# Finding the biaxial strain in the (0001) plane that gives Cd4Hg2Te5Se (P3m1) a chosen in-plane stress

This section follows a search for the biaxial strain in the (0001) plane at which the in-plane stress of Cd4Hg2Te5Se (P3m1) equals -2.1 GPa within 0.2 GPa, using Stillinger-Weber in LAMMPS 22 Jul 2025. It is worth keeping in mind that the runs are limited to a fixed set of settings, namely -2.4, -1.2, +1.2 and +2.4 %.

We start at +1.2 % and obtain 0.9 GPa.

Our current result is too high. We know from physics that more stretching needs more tensile stress. This points to -1.2 % as the next setting, and the calculation gives -1.0 GPa.

A linear estimate based on the last two runs places the target at roughly -2.6 %. At -2.4 %, the closest setting we can use, the result is -2.0 GPa.

This is within the tolerance of the target, so the search ends here.